BP (zinc blende) with the biaxial strain in the (111) plane varied to match a required band gap

For BP (zinc blende), the question was which biaxial strain in the (111) plane would bring the band gap to 0.636 eV, within 0.030 eV. Runs with PBE in Quantum ESPRESSO were made to settle it. We took the crystal structures as previously relaxed with PBEsol. Only -4.5, -3, -1.5 and 0 % were open to calculation, so the answer had to be chosen from among these values.

We began at 0 % and obtained 1.234 eV.

With the first run at the end of the available range and its result too high, every remaining candidate lay on one side. We took -1.5 % next and obtained 1.113 eV.

Since the last step had not gone far enough, we continued to -4.5 %, which gave 0.649 eV.

With the result inside the tolerance around the target of 0.636 eV, the search finished after three runs.